This search seeks the biaxial strain in the (001) plane for which the volume per atom of TaCuS3 (Pnma) equals 18.738 Å³ within 0.040 Å³. All runs are PBEsol calculations in VASP 6.6.1. Only the settings -1.2, 0, +1.2 and +2.4 % are available for calculation.

The search starts at 0 %, which gives 18.998 Å³.

The last result was too high. The relevant physical fact is that stretching a crystal usually gives it more volume. Accordingly, -1.2 % was chosen next. This run gave 18.753 Å³.

This is within the tolerance. The search is complete.